The question addressed here was at which biaxial strain in the (0001) plane the volume per atom of Si4GeSnC4 (R3m) would equal 13.675 Å³ to within 0.020 Å³. It was answered with PBE calculations in VASP. The grid of settings comprised -0.8, 0, +0.8 and +1.6 % only.

A first calculation was made at 0 % and gave 13.336 Å³. The result was too low. It is known that stretching a crystal usually gives it more volume. The search therefore moved to +0.8 %, and this run gave 13.512 Å³.

A linear estimate from the last two runs placed the target near +1.54 %, so the next run was made at +1.6 %, the closest available setting. It gave 13.665 Å³. This lay close enough to the target of 13.675 Å³, and the search stopped after three runs.

For reference, the runs were collected in the table below, arranged in the sequence in which they were made.

\begin{tabular}{lr}
\hline
strain (\%) & volume per atom (Å³) \\
\hline
0 & 13.336 \\
0.8 & 13.512 \\
1.6 & 13.665 \\
\hline
\end{tabular}